Question: at which share of Li replaced by Na does the density of LiH (rock salt) come to 0.84 g/cm³, within 0.03 g/cm³? I answer it with PBEsol calculations in VASP 6.6.1. Runs are possible at 0, 25, 50, 75 and 100 % only.

At 50 % the result is 1.20 g/cm³.

Above the target. To find the direction, I add a run at 0 %. It gives 0.84 g/cm³. That meets the target of 0.84 g/cm³, and I end the search.